AM05 calculations in Elk, one candidate at a time, are used to find which of 11 crystals that contain gold has a density of states near the Fermi level of 0.680 states/eV per atom to within 0.030 states/eV per atom. The calculations used structures previously relaxed with PBEsol.

Each candidate's mean atomic mass is known in advance, as follows:

```
candidate	mean atomic mass (u)
YAu2 (I4/mmm)	161
AuPt3 (Cu3Au type)	196
Ag3Au (Cu3Au type)	130
ScAu2 (I4/mmm)	146
TiAu2 (I4/mmm)	147
Cu3Au (Cu3Au type)	97
Fe3Au (Cu3Au type)	91
HfAu (CsCl type)	188
NiAu4 (Im-3m)	169
LuAu2 (I4/mmm)	190
InAuO2 (R-3m)	86
```

In earlier results for crystals that contain gold, mean atomic mass and density of states near the Fermi level mostly rise together: a higher mean atomic mass goes with a higher density of states near the Fermi level. The next candidate is chosen on that basis.

ScAu2 is calculated first and gives 0.354 states/eV per atom. Below target. Next is HfAu, with a higher mean atomic mass of 188 u: 1.190 states/eV per atom. Drawing a straight line through the last two results gives about 162 u for the mean atomic mass. Of those left, YAu2 (161 u) is nearest: 0.355 states/eV per atom. A straight line through the last two results puts the target at a mean atomic mass of about 172 u. Nearest remaining: NiAu4 (169 u), which gives 0.694 states/eV per atom. This crystal matches the target within the tolerance, which ends the search after four runs.